We seek the biaxial strain in its plane at which Re2Se3S (single layer) has an effective hole mass of 0.97 mₑ (tolerance 0.03 mₑ). The effective hole mass is calculated with PBE, using CP2K. Before these calculations, the structures were relaxed with PBEsol. Calculations can only be run at the following settings: -1.5, -0.75, +0.75 and +1.5 %.

Run 1 at +0.75 %: 1.13 mₑ. Since the result exceeds the target and one run gives no direction, we next try -1.5 % and obtain 1.45 mₑ. A straight line through the two latest results meets the target near +1.87 %, so the next run is at +1.5 %: 0.95 mₑ. That is close enough to the target, so we stop here.